The question here is which of 11 point defects in crystals that contain tin has a maximum gap near the Fermi level of 2.167 eV, within 0.100 eV. The maximum gap near the Fermi level was calculated with PBEsol in SIESTA 5.4.2, for one candidate at a time. From earlier calculations, the distance to the site's neighbours of each candidate is known. We list these values here.

\begin{tabular}{lrrr}
\hline
candidate & crystal structure & defect & mean distance to neighbours (Å) \\
\hline
Cu2ZnSnS4 & I-4 & Se-doped, cell of 40 atoms & 2.50 \\
GeSnSe2S2 & – & 16.7\% Ga, sheet & 2.57 \\
Sc2ZnSnO6 & R3 & 8.33\% N & 2.19 \\
SnO2 & – & Sb-doped, sheet, cell of 36 atoms & 2.13 \\
Ge2Sn2Te3Se & Cm & 8.33\% Br & 3.13 \\
ZrSnO4 & Cmmm & Al-doped, cell of 24 atoms & 1.97 \\
Ba3Hf2SnO9 & P-3m1 & N-doped, cell of 30 atoms & 2.13 \\
TiSn4S10 & – & 5\% Cl, sheet & 2.68 \\
WSnO5 & Pmc2\_1 & Al-doped, cell of 28 atoms & 1.93 \\
Si2Ge3Sn & Cm & 25\% Al & 2.51 \\
CdSnF6 & R-3 & In-doped, cell of 32 atoms & 2.15 \\
\hline
\end{tabular}

Among point defects in crystals that contain tin, a larger distance to the site's neighbours mostly goes with a smaller maximum gap near the Fermi level, according to earlier results. This guides which candidate to try next. Starting with Sc2ZnSnO6 with 8.33% N, we obtain a maximum gap near the Fermi level of 1.771 eV. Since the result is too low, we moved to a smaller distance to the site's neighbours and calculated Sb-doped SnO2 (2.13 Å), obtaining 2.216 eV. That matches the target of 2.167 eV, so this is the crystal sought, found after two runs.